At which number of layers does the band gap of CdCl2 (R-3m) reach 3.37 eV, within 0.02 eV? Calculations with LDA in Quantum ESPRESSO 7.5 answer this. These calculations start from structures already relaxed with r2SCAN+D3(BJ). We can run at 1, 2, 3 and 5 layers. No other settings are possible.

At 5 layers, the first run yields 3.27 eV.

The first run at an extreme setting gave a value that was too low. This leaves settings on one side only. We therefore try 2 layers. The result is 3.48 eV.

Between 2 layers and 5 layers, the value must pass the target. A run at 3 layers gives 3.38 eV.

This is within the tolerance of the target, 3.37 eV. The search ends here, after three runs.